The aim was to identify which of 14 crystals that contain aluminium had a mean nearest-neighbour distance of 2.5517 Å within 0.0300 Å. Candidates were calculated one after the other with PBEsol in VASP 6.6.1.

For all candidates, the mean atomic mass was available beforehand and is listed below.

| candidate | structure | mean atomic mass (u) |
|---|---|---|
| ScAlBi2O6 | R3m | 59 |
| Al3GaRu2 | C2 | 59 |
| AlAuTe2 | R3m | 120 |
| Al4Co | I4/mmm | 33 |
| La2ScAlO6 | R3 | 45 |
| LiAlSe2 | Pna2_1 | 48 |
| MgTiAl2O6 | P4/mmm | 22 |
| ScAl2SiNO | R-3m | 26 |
| ScAl2N3 | P6_3mc | 23 |
| LaLuAl2O6 | P-3m1 | 46 |
| Y2AlGa3N6 | P3m1 | 42 |
| LaY2AlO6 | P3m1 | 44 |
| AlCu2Pt | I-4m2 | 87 |
| Y2Al3GaN6 | Cm | 34 |

The selection relied on a trend observed earlier for crystals that contain aluminium: where the mean atomic mass was higher, the mean nearest-neighbour distance was mostly larger as well. The first candidate was LaY2AlO6, with a calculated mean nearest-neighbour distance of 2.1777 Å. To raise the result, we selected AlCu2Pt, whose mean atomic mass of 87 u was higher, and obtained 2.6233 Å. The value lay above the target, and the search moved to a lower mean atomic mass. The candidate Al3GaRu2, with a mean atomic mass of 59 u, gave 2.5603 Å. This value fell within the tolerance, so the crystal was accepted and the search was concluded.